One candidate at a time, PBEsol+SOC calculations in VASP 6.6.1 give the minimum direct gap of 10 crystals that contain indium, until one reaches 0.645 eV within 0.050 eV. A prior relaxation with PBEsol provided the crystal structures for these calculations. The mean atomic mass of each candidate is already known and is listed below.

```
candidate        mean atomic mass (u)
GaInHgTe4 (I-4)                127.93
YAlInN3 (P3m1)                  45.45
CaGaInTe4 (I-4)                105.00
AlInAs2 (P-4m2)                 72.91
NbInC2 (P6_3mc)                 57.94
GaInCdTe4 (I-4)                115.34
InAlSb2 (P-4m2)                 96.33
MgGaInTe4 (I-4)                102.75
In4TeSeS2 (Pm)                  91.25
AlInP2 (P-4m2)                  50.94
```

The choice of candidate follows a trend from earlier results for crystals that contain indium: where the mean atomic mass is higher, the minimum direct gap is mostly smaller.

First calculated is CaGaInTe4. Its minimum direct gap comes out as 0.733 eV. To lower the result, the search moves to a higher mean atomic mass, choosing GaInCdTe4 (115.34 u). Its result is 0.638 eV. That is within the tolerance, which ends the search with this crystal.